**Matching a target density within crystals of four elements**

Target: a density of 5.04 g/cm³, within 0.20 g/cm³. Candidates: 16 crystals of four elements. I calculate them one by one with PBE, in the unnamed plane-wave code. Each candidate with its known mean atomic mass:

| candidate | structure | mean atomic mass (u) |
|---|---|---|
| BaMnBiSb | I4/mmm | 131 |
| Ti3Co2NiGe3 | Amm2 | 60 |
| Ga4SbAs2P | Pmm2 | 73 |
| LaScSi2O7 | C2 | 32 |
| ZrFe3Mo3Sn6 | Cmm2 | 97 |
| Cd2Pb3Te3Se2 | Cm | 139 |
| Si3Sn2Pb2C3 | R3m | 77 |
| MgCd2CoO4 | P3m1 | 47 |
| Zr2Pb2N3Cl3 | Pmm2 | 75 |
| HfTi4V2N7 | R3m | 41 |
| Ta2NbPO10 | Amm2 | 46 |
| Mg6Zn2AlN | P4/mmm | 32 |
| CaLaRu2O6 | Fm-3m | 48 |
| HfTa2Nb2N5 | I4mm | 80 |
| Mn3Ni3SbP2 | P-6 | 58 |
| Sc2Al3BN6 | P3m1 | 22 |

Among crystals of four elements, a higher mean atomic mass has mostly gone with a higher density in earlier results. This guides my choice.

The first calculation, for Mg6Zn2AlN, gives 2.44 g/cm³.

Too low a result was obtained, and the next candidate, Ga4SbAs2P, was picked for its higher mean atomic mass of 73 u. Its result is 4.94 g/cm³.

That is the crystal sought. I needed two runs to find it.